### Which of the crystals that contain sodium has the wanted maximum zone-centre phonon frequency without LO shift?

The task is to find which of 13 crystals that contain sodium has a maximum zone-centre phonon frequency without LO shift of 179.8 cm⁻¹, within 30.0 cm⁻¹. For this, the maximum zone-centre phonon frequency without LO shift of one candidate after another is calculated with PET-OMAD-S, using UPET. The following table lists the mean atomic mass of each candidate, which is already known.

| candidate | mean atomic mass (u) |
|---|---|
| BaNaAl8 (Cmmm) | 38 |
| NaPt2S3 (R-3m) | 85 |
| Cs2NaInF6 (Fm-3m) | 52 |
| NaPt2 (cubic Laves) | 138 |
| NaAg2SbS4 (I-42m) | 61 |
| Na6CdI8 (Fm-3m) | 84 |
| Na2CdPb (F-43m) | 91 |
| NaLiTe (P4/nmm) | 53 |
| NaLaS2 (R-3m) | 57 |
| NaTl2RhF6 (Fm-3m) | 65 |
| NaBiS2 (R-3m) | 74 |
| Na2TiMoO6 (R3) | 29 |
| Na2MoSnO6 (R-3) | 36 |

Earlier results for crystals that contain sodium show that those with a higher mean atomic mass mostly have a lower maximum zone-centre phonon frequency without LO shift. This is used to guide the choice of the next candidate.

The search is started with NaLaS2. Its maximum zone-centre phonon frequency without LO shift comes out as 246.3 cm⁻¹. A higher mean atomic mass should bring the value down, so NaTl2RhF6 is chosen, with 65 u. Its result is 533.6 cm⁻¹. With NaTl2RhF6, the search has moved away from the target, contrary to the rule of thumb. Mean atomic mass is thus only a rough guide, and further candidates are tried. A higher mean atomic mass should bring the value down, so Na2CdPb is chosen, with 91 u. Its result is 163.5 cm⁻¹. A value of 163.5 cm⁻¹ is found for Na2CdPb, which is close enough to 179.8 cm⁻¹. The search ends here, after three runs.